## Finding the biaxial strain in the (001) plane that gives Si2GeSnO8 (Cmmm) a target strain normal to the plane

For Si2GeSnO8 (Cmmm), we search for the biaxial strain in the (001) plane that gives a strain normal to the plane of 1.05 % within 0.10 %, using MACE-MPA-0 in MACE. The data set contains runs at -1.6, -0.8, +0.8 and +1.6 % only.

We start at -0.8 % and obtain 0.52 %.

Because the value is too low and a crystal that is stretched in a plane usually gets thinner across it, the search chooses -1.6 % next. That run returns 1.07 %. The result is close enough to the target, and no further run is needed.